For TlS (I4/mcm), the question is which pressure brings the lattice parameter a to 7.46 Å within 0.03 Å. Calculations with PBEsol in VASP were used to find out. In practice, runs were possible at the following settings and no others: 0, 2, 4 and 8 GPa.

I started at 0 GPa, which gives 7.71 Å.

It is known that pressure usually shortens the lattice parameters. As the result up to this point was too high, this pointed towards 4 GPa, which gave 7.40 Å.

The target lies between the results at 0 GPa and 4 GPa, so the next run was at 2 GPa, between the two. It gives 7.53 Å.

Although 7.46 Å falls between the results for the adjacent settings 2 GPa and 4 GPa, neither result is within the tolerance, so no suitable setting was found. The best available is 4 GPa, which gives 7.40 Å. A linear estimate between the two places the target at about 3.1 GPa.